Task: find the biaxial strain in its plane at which the band gap of Sb2TeSe2 (single layer) reaches 0.609 eV, within 0.030 eV. Each trial is a PBE calculation in FLEUR. Runs can only be set up at the following settings: -1.5, 0, +1.5 and +3 %.

Starting at +3 %, the result is 0.439 eV.

Since the starting setting was an extreme one and its result came out too low, the search can only move in one direction. Trying 0 % gives 0.697 eV.

Drawing a straight line through the last two results gives an estimate of about +1.0 %. We run at +1.5 %, the nearest available setting, and get 0.557 eV.

Between the neighbouring settings 0 % and +1.5 %, the results bracket 0.609 eV, yet both miss the tolerance. Of the two, +1.5 % comes closest with 0.557 eV. Interpolating linearly, the target would be reached near +0.9 %.